# Formation energy across crystals of space group Immm: search for a target value

This search goes through 9 crystals of space group Immm, calculating the formation energy of each in turn with LAK in VASP, until one reaches -1.96 eV/atom within 0.10 eV/atom.

The table below lists the mean atomic mass of each candidate, which is already known.

```
candidate  mean atomic mass (u)
TiMo3                     83.93
ScIn2N3                   52.77
HfSi2SnO8                 40.11
ScGa2N3                   37.74
HfTiSi2O8                 34.21
Y2ScN3                    44.13
HfSi2GeO8                 36.27
ScAl2N3                   23.49
WMo3                     117.92
```

Guiding the choice is a trend from earlier results for crystals of space group Immm: those with a higher mean atomic mass mostly have a higher formation energy. For ScIn2N3, the first candidate, the formation energy is -0.64 eV/atom. Too high. Turning to a lower mean atomic mass, the next candidate is HfTiSi2O8 (34.21 u), which gives -3.12 eV/atom. From the last two results, a straight line points to a mean atomic mass near 42.89 u. Running Y2ScN3, at 44.13 u, gives -1.92 eV/atom. This is the crystal that was looked for. It meets -1.96 eV/atom, and the search needed three runs.